Which of the crystals of 5 elements has the wanted effective hole mass: work so far

This search covers 11 crystals of 5 elements. The aim is an effective hole mass of 1.99 mₑ, with a tolerance of 0.07 mₑ, and the effective hole mass is computed with r2SCAN in VASP for one candidate at a time.

Below are the values of band gap for all candidates, as obtained in earlier calculations.

| candidate | structure | band gap (eV) |
|---|---|---|
| AlCdCuHgSe4 | I-4 | 0.437 |
| Mg5ZnTeSe3S2 | Pm | 2.106 |
| Sc2AlGa4InAs8 | Pm | 0.845 |
| Sc3Al3GaBN8 | Pm | 2.719 |
| YSc2AlInN5 | C2/m | 1.482 |
| SnPbSb2Cl2O4 | Amm2 | 2.183 |
| ZnCu2SnSeS3 | C2 | 0.407 |
| SrHf2Si6PbO18 | P312 | 4.571 |
| Al8SbAs4PN2 | Fmm2 | 0.820 |
| RbZn2BO3F2 | R32 | 4.013 |
| Na2InH4IO4 | P4/nmm | 3.707 |

Among crystals of 5 elements, a larger band gap has mostly gone together with a larger effective hole mass in earlier results. That trend helps decide which candidate to try next. For the first candidate, Na2InH4IO4, the result is 1.32 mₑ. Too low. We therefore moved to a larger band gap and took SrHf2Si6PbO18, with 4.571 eV. It yields 1.94 mₑ. That matches the target of 1.99 mₑ within the tolerance, and the search ends after two runs.